### Which biaxial strain in the (0001) plane gives W4Se5S3 (P3m1) the density we want?

At which biaxial strain in the (0001) plane does the density of W4Se5S3 (P3m1) reach 8.786 g/cm³, to within 0.030 g/cm³? Calculations with PET-OMat-S+D3(BJ) in UPET can answer that. The calculations can only be run at a fixed set of settings: -2, -1, 0, +1 and +2 %.

A first calculation is made at +2 %. It returns 8.655 g/cm³. The result so far is too low, and physics points the way: stretching a crystal usually lowers its density. Moving accordingly to 0 % gives 8.911 g/cm³. Going by a straight line through the last two runs, the target should be near +1.0 %. The nearest setting, +1 %, produces 8.781 g/cm³. That is within the tolerance, so the search ends after three runs.